The aim is to find the biaxial strain in the (001) plane at which the strain normal to the plane of TiWO5 (Pm) reaches -1.13 %, to within 0.10 %. This is determined from calculations with PET-OMat-S in UPET 0.3.1. Results can only be obtained for -2, -1, +1 and +2 %.

The search begins at -2 %, which gives 1.41 %.

At this stage the result is too high. It is known that a crystal that is stretched in a plane usually gets thinner across it, so the search moved to +1 %, which gave -0.53 %.

A linear estimate from the last two runs puts the target at roughly +1.9 %. The closest setting available is +2 %, and it gives -1.10 %.

The result is within the tolerance, and no further runs are needed.

For reference, the runs are summarised here in the sequence in which they were made.

| strain (%) | normal strain (%) |
|---|---|
| -2 | 1.41 |
| 1 | -0.53 |
| 2 | -1.10 |